### Search over pressure for a target band gap of MgZnO2 (P3m1)

At which pressure does the band gap of MgZnO2 (P3m1) come to 3.74 eV, to within 0.01 eV? Calculations with HSE06@PBE in GPAW 26.7.0 are used to find out. Geometry relaxation had been carried out with PBEsol and was not repeated here. Only the settings 0, 1.5, 3 and 6 GPa can be run.

The search starts at 0 GPa, with a result of 3.58 eV. Starting from an end setting gave a result that is too low. The search therefore proceeds in the one direction left open, to 1.5 GPa, where the result is 3.63 eV. A straight line through the last two points meets the target at about 4.8 GPa, so the next run is at 6 GPa, the nearest available setting. It gives 3.74 eV. This is within the tolerance, and the search ends.